To find which of 11 crystals that contain magnesium has a band gap of 5.439 eV within 0.100 eV, I calculated the candidates one by one using VASP 6.6.1 at the PBEsol0 level. I took the structures from an earlier relaxation with r2SCAN.

The mean atomic mass of each candidate is already known and is listed below.

| candidate | structure | mean atomic mass (u) |
|---|---|---|
| Ca2MgWO6 | Fm-3m | 38.43 |
| Mg3FeSi2O8 | Pmc2_1 | 22.35 |
| MgWPb2O6 | Fm-3m | 71.85 |
| MgAg2GeSe4 | I-42m | 78.57 |
| MgTiO3 | P4mm | 24.03 |
| NaMgF3 | Pnma | 20.86 |
| Mg4TeSe3 | Pm-3m | 57.72 |
| MgSe | rock salt | 51.64 |
| MgHfO3 | P4mm | 50.16 |
| Ba2MgWO6 | Fm-3m | 57.88 |
| Mg2TeSe | P4/mmm | 63.80 |

The choice was guided by earlier results for crystals that contain magnesium, in which a higher mean atomic mass mostly came with a smaller band gap.

I began with NaMgF3, which gave 10.019 eV. This is too high, so I turned to a crystal with a higher mean atomic mass: Mg2TeSe, whose mean atomic mass is 63.80 u. It gave 2.027 eV. A straight line through the last two results put the target at a mean atomic mass of about 45.47 u. Of the remaining candidates, MgHfO3 came nearest (50.16 u) and gave 4.223 eV. I estimated the required mean atomic mass at about 42.61 u with a straight line through the last two points. Ca2MgWO6, at 38.43 u, was the closest match left and gave 4.926 eV. From the last two results, a linear estimate pointed to a mean atomic mass of about 29.87 u. Among the remaining candidates, MgTiO3 was closest, with 24.03 u, and its result was 5.449 eV. That places the crystal within the tolerance, and the search among the candidates ended there.